Screening crystals of the WC type for a target maximum atomic spin moment

The aim is to find, among 14 crystals of the WC type, one with a maximum atomic spin moment of 1.6 μB within 0.1 μB. Candidates are calculated one by one using PBE in FLEUR MaX-R8.1. These calculations start from structures that had already been relaxed with PBEsol.

Each candidate's density of states near the Fermi level has already been calculated. The values are summarised in the table below.

<table>
<tr><th>candidate</th><th>DOS within 0.2 eV of the Fermi level (states/eV per atom)</th></tr>
<tr><td>NiPt</td><td>1.7</td></tr>
<tr><td>MgCo</td><td>1.3</td></tr>
<tr><td>CdCo</td><td>1.2</td></tr>
<tr><td>FeCu</td><td>0.8</td></tr>
<tr><td>FeCo</td><td>1.7</td></tr>
<tr><td>ZnCo</td><td>1.1</td></tr>
<tr><td>CuRh</td><td>1.3</td></tr>
<tr><td>TiAl</td><td>1.2</td></tr>
<tr><td>AuIr</td><td>1.5</td></tr>
<tr><td>TiAu</td><td>1.1</td></tr>
<tr><td>CoRh</td><td>1.2</td></tr>
<tr><td>HfV</td><td>1.4</td></tr>
<tr><td>VC</td><td>0.8</td></tr>
<tr><td>CoPd</td><td>1.0</td></tr>
</table>

For crystals of the WC type, earlier calculations indicate that a smaller maximum atomic spin moment mostly accompanies a higher density of states near the Fermi level. The candidates are ranked accordingly.

1. The first candidate is MgCo, with a calculated maximum atomic spin moment of 1.4 μB.
2. The last result is short of the target, so the search moves to CdCo, which has a lower density of states near the Fermi level (1.2 states/eV per atom). It returns 1.6 μB.

With this result inside the tolerance, the crystal sought has been found.